Among 8 crystals of the Cu3Au type that contain rhodium, one with a Grüneisen parameter of 2.24 ± 0.01 is sought. Each candidate is calculated in turn, using PBEsol in Quantum ESPRESSO. The table below lists the formation energy of every candidate, taken from earlier calculations.

<table>
<tr><th>candidate</th><th>formation energy (eV/atom)</th></tr>
<tr><td>HfRh3</td><td>-0.7574</td></tr>
<tr><td>TiRh3</td><td>-0.6467</td></tr>
<tr><td>TaRh3</td><td>-0.6289</td></tr>
<tr><td>Au3Rh</td><td>0.1557</td></tr>
<tr><td>Al3Rh</td><td>-0.4919</td></tr>
<tr><td>Ag3Rh</td><td>0.2358</td></tr>
<tr><td>ZrRh3</td><td>-0.7062</td></tr>
<tr><td>NbRh3</td><td>-0.5545</td></tr>
</table>

Guide for the choice: in earlier results on crystals of the Cu3Au type that contain rhodium, those with a higher formation energy mostly had a larger Grüneisen parameter.

The first candidate is Au3Rh, with a Grüneisen parameter of 2.75.

Above target. HfRh3, whose formation energy is lower at -0.7574 eV/atom, gives 2.17.

From a straight line through the last two points, the target corresponds to a formation energy of about -0.6472 eV/atom. TiRh3, at -0.6467 eV/atom, comes nearest among those left and yields 2.21.

The last two results, joined by a straight line, place the target near a formation energy of -0.5637 eV/atom. NbRh3, with -0.5545 eV/atom, is closest of those left. Result: 2.24.

This crystal is the one sought. Search complete.